**Setting the shear strain between [100] and [010] to reach a chosen mean nearest-neighbour distance in K2BrCl (C2/m)**

The task is to set the shear strain between [100] and [010] so that the mean nearest-neighbour distance of K2BrCl (C2/m) is 3.144 Å, give or take 0.004 Å. We use PET-OMAD-S calculations in UPET. The runs are limited to 0, +2.25, +4.5 and +6.75 %.

We start at +6.75 %. The result is 3.080 Å. The search started at one end of the range, and the result was too low. That leaves only the settings on one side. I chose +4.5 % for the next run. The result was 3.112 Å. From the last two runs, a straight line puts the target near +2.2 %. We use +2.25 %, which is nearest. This gives 3.144 Å. This result is within the tolerance. The search took three runs in total.